Which of these 9 crystals that contain sulfur has a mean nearest-neighbour distance of 2.7824 Å, give or take 0.0100 Å? One candidate at a time, rev-vdW-DF2 calculations in VASP 6.6.1 answer that. The mean atomic mass is already known for every candidate, as listed below.

| candidate | mean atomic mass (u) |
|---|---|
| Ge5Se7S3 (P3m1) | 67.5 |
| W4SeS7 (Cm) | 86.6 |
| CuS2 (R-3m) | 42.6 |
| Zr2MoSnS8 (P3m1) | 54.5 |
| MnFeP2S6 (C2) | 36.5 |
| VWMo2S8 (P-6m2) | 56.9 |
| GeAs2Te3S (R3m) | 91.0 |
| ZnHgS2 (P-3m1) | 82.5 |
| Ge2Sn2TeSe4S3 (P3m1) | 76.9 |

The choice is guided by a trend seen in earlier results for crystals that contain sulfur: a higher mean atomic mass mostly goes with a larger mean nearest-neighbour distance. First up is Ge2Sn2TeSe4S3, which gives 2.6304 Å. With the last result too low, GeAs2Te3S follows (mean atomic mass 91.0 u, which is higher), and it gives 2.7788 Å. With that, the search is over, since this crystal meets the target within tolerance.